In2TeSe (single layer): the biaxial strain in its plane required for a prescribed mean nearest-neighbour distance

To determine at which biaxial strain in its plane the mean nearest-neighbour distance of In2TeSe (single layer) comes to 2.7350 Å (within 0.0020 Å), we performed a series of PBEsol calculations with VASP 6.6.1. Runs can be carried out only at -3, -1.5, 0, +1.5 and +3 %, with no intermediate settings.

The search starts at -1.5 % with a result of 2.7216 Å.
It is known that stretching a crystal usually moves its atoms apart. As the value reached so far is too low, the search moves to the side this points to, where +1.5 % gives 2.7458 Å.
According to a linear estimate from the last two runs, the target is reached at about +0.2 %. At 0 %, the closest available setting, we find 2.7337 Å.
This value is within the tolerance, so the search ends after three runs.